At which biaxial strain in the (0001) plane does the volume per atom of NbReMo2S8 (P-6m2) reach 17.41 Å³, to within 0.02 Å³? Calculations with PBE+D3(BJ) in VASP 6.6.1 answer the question. The available runs cover -1.5, -1, -0.5 and 0 % and nothing in between.

The search opens at 0 %, where the result is 17.56 Å³. So far the result is too high, and stretching a crystal usually gives it more volume. That points the search toward -1 %, where the value becomes 17.27 Å³.

A linear estimate from the last two results points to about -0.52 %. We run the nearest available setting, -0.5 %, and get 17.41 Å³. This lies close enough to the target to end the search.

The following table collects each run described so far, from first to last.

| strain (%) | volume per atom (Å³) |
|---|---|
| 0 | 17.56 |
| -1 | 17.27 |
| -0.5 | 17.41 |